Among 14 films that contain gallium, one with an ionisation energy of 5.093 eV to within 0.030 eV is sought. Candidates are calculated one after another, using PBE in GPAW. Earlier calculations give the following values of mean nearest-neighbour distance for the candidates.

```
candidate,crystal structure,film,mean nearest-neighbour distance (Å)
GaBAs2(11-20),P3m1,3.7 Å,2.1552
Ga5SbAs4(010),Cm,4.1 Å,2.4644
GaAs(110),zinc blende,14.2 Å,2.4847
Ga3AlAs4(010),Cm,8.2 Å,2.4739
Al3Ga2SbAs4(11-20),R3m,4.1 Å,2.4532
Ga2InSbAs2(11-20),P3m1,4.3 Å,2.5171
Ga2BAs3(11-20),P3m1,7.7 Å,2.2655
Al2Ga3As5(100),Imm2,6.1 Å,2.4781
GaInBiAs(11-20),R3m,6.7 Å,2.6084
Li2Ga2TeSe3(11-20),–,"8 Å, Te at the surface",2.4286
GaCuS2(110),I-42d,9.5 Å,2.2789
Ga5Sb4As(100),Imm2,6.5 Å,2.6085
GaIn2As3(11-20),P3m1,10.7 Å,2.5704
CsGaS2(001),C2/c,11.0 Å,2.6010
```

For films that contain gallium, earlier results indicate that the ionisation energy is mostly lower where the mean nearest-neighbour distance is larger. This trend is used to select the next candidate.

GaAs(110) is calculated first. Its ionisation energy is 4.915 eV. The result is too low. The next candidate therefore has a smaller mean nearest-neighbour distance: Li2Ga2TeSe3(11-20), at 2.4286 Å, which gives 5.660 eV. Joining the two latest results by a straight line gives a mean nearest-neighbour distance of roughly 2.4713 Å for the target. Among those left, Ga3AlAs4(010), with 2.4739 Å, lies nearest. Its result is 5.083 eV. The value is within the tolerance of the target, so this is the crystal that was looked for, and three runs were needed.